We search 13 crystals of space group P4/mmm that contain oxygen for one whose Young's modulus equals 232 GPa within 7 GPa. Each candidate in turn gets a calculation with PBE in the unnamed plane-wave code. Earlier calculations give the mean nearest-neighbour distance of each candidate, as the following table lists.

| candidate | mean nearest-neighbour distance (Å) |
|---|---|
| ZrTiPb2O6 | 2.162 |
| ReWO6 | 1.890 |
| Ba2ZrNbO6 | 2.243 |
| SrCaNb2O6 | 2.182 |
| TiSnPb2O6 | 2.155 |
| SrHfAl2O6 | 1.993 |
| WSO6 | 1.783 |
| Ba2TiTaO6 | 2.184 |
| LiGe2BiO6 | 2.035 |
| HfTi2PbO6 | 2.096 |
| Ba2TaAlO6 | 2.147 |
| TiAu2MoO6 | 2.068 |
| HfAl2SnO6 | 1.996 |

To choose among the candidates, the search uses what earlier results show for crystals of space group P4/mmm that contain oxygen, namely that a larger mean nearest-neighbour distance mostly comes with a lower Young's modulus. We begin with HfTi2PbO6 and obtain 91 GPa. Since the value is too low, we choose WSO6, with a smaller mean nearest-neighbour distance of 1.783 Å. The calculation gives 286 GPa. A linear estimate from the last two results points to a mean nearest-neighbour distance near 1.870 Å. The closest remaining candidate is ReWO6 (1.890 Å), which yields 324 GPa. With ReWO6, the result departs from the target despite the rule of thumb, so the mean nearest-neighbour distance alone does not settle it. A larger mean nearest-neighbour distance should bring the value down, so we try TiAu2MoO6 (2.068 Å) and find 132 GPa. The last two points, on a straight line, place the target near a mean nearest-neighbour distance of 1.975 Å. We choose SrHfAl2O6, whose mean nearest-neighbour distance of 1.993 Å comes closest, and obtain 319 GPa. From a straight line through the last two results, the target corresponds to a mean nearest-neighbour distance of about 2.028 Å. Of the crystals left, LiGe2BiO6 (2.035 Å) fits best and returns 235 GPa. LiGe2BiO6 meets the target with 235 GPa, after six runs.